For Nb2VRuO8 (Immm), the biaxial strain in the (001) plane is adjusted until the calculated mean nearest-neighbour distance lies within 0.0020 Å of 2.0161 Å. All runs use MACE-MPA-0 in MACE 0.3.16. Only the settings -2, -1, 0, +1 and +2 % can be computed.

Starting at −2 %, the result is 1.9946 Å.

Present result: too low. Relevant relation: stretching a crystal usually moves its atoms apart. Next setting: 0 %. Result at 0 %: 2.0158 Å. The result lies within the tolerance, so the search ends here.